The aim is to find, among 14 crystals that contain sulfur, one with a Debye temperature of 189 K (tolerance 9 K). Each candidate is calculated in turn with PET-MAD-S 1.6 in UPET. The known mean atomic mass of each candidate:

```
candidate,structure,mean atomic mass (u)
Cd6TeSe3S2,P3m1,91.9
NaYS2,R-3m,44.0
MgCd7Se2S6,P3m1,72.6
MgZn4SeS4,R3m,49.3
Cd2SeS,R-3m,84.0
CaBeS4,P2_1/c,29.6
SrAu2SiS4,I222,79.7
Cu3AgGe4P4S4,R3m,52.6
Cu3SbS4,Amm2,55.1
Cs2Pt3S4,Fmmm,108.8
Cd5Hg3SeS7,P3m1,91.7
Be2GaCuS4,I-42m,34.9
Sn6Te2SeS3,C2/m,95.2
Pb2SeS,P3m1,131.4
```

Earlier results for crystals that contain sulfur show that those with a higher mean atomic mass mostly have a lower Debye temperature, which guides the choice.

The search begins with Cs2Pt3S4, at 143 K. Below the target, hence Cd6TeSe3S2 next, whose mean atomic mass of 91.9 u is lower. Result: 187 K. This lies close enough to the target of 189 K, which makes this crystal the answer.